The search covers 16 films that contain scandium, with the goal of a density of states near the Fermi level of 0.64 states/eV per atom within 0.07 states/eV per atom. One candidate at a time is calculated with PBE, run in GPAW. Earlier calculations provide the mean nearest-neighbour distance for every candidate. These values are collected in the following table.

```
candidate           crystal structure                     film  mean nearest-neighbour distance (Å)
ScGe(010)                        Cmcm                    5.1 Å                                 2.77
Ba2Sc2Si2GePb(010)                  –   8 Å, Pb at the surface                                 2.79
LuScSb2(001)                        –  12 Å, Lu at the surface                                 2.95
ScAl2P3(11-20)                  P-6m2                    5.4 Å                                 2.44
ScZrHf2Si4(100)                     –  11 Å, Sc at the surface                                 2.61
ScTaC2(11-20)                    R-3m                    4.8 Å                                 2.17
ScSb(001)                   rock salt                   11.8 Å                                 2.90
Sc2AlAs3(001)                    Immm                    5.7 Å                                 2.66
Sc2Al5(11-20)                       –  10 Å, Sc at the surface                                 2.78
ScVGe4(110)                      F222                    6.6 Å                                 2.56
LuSc(0001)                          –  11 Å, Sc at the surface                                 3.24
ScHfRu2(110)                   P4/mmm                    4.6 Å                                 2.64
ScAg(110)                   CsCl type                   14.6 Å                                 2.91
Sc2In(11-20)                 P6_3/mmc                    5.1 Å                                 3.03
ScHf3(0001)                  P6_3/mmc                    7.6 Å                                 3.06
ScP(001)                            –  11 Å, Sc at the surface                                 2.62
```

Among films that contain scandium, a larger mean nearest-neighbour distance has mostly gone together with a higher density of states near the Fermi level in earlier results, and the search uses this as a guide.

For ScHfRu2(110), the first candidate, the result is 1.05 states/eV per atom. The value is above the target. The next candidate therefore has a smaller mean nearest-neighbour distance: ScAl2P3(11-20), at 2.44 Å, gives 0.36 states/eV per atom. A straight line through the last two results puts the target at a mean nearest-neighbour distance of about 2.52 Å. Of the crystals left, ScVGe4(110) comes nearest (2.56 Å), and it gives 0.60 states/eV per atom. This crystal is therefore the one that was looked for, and the search ends here.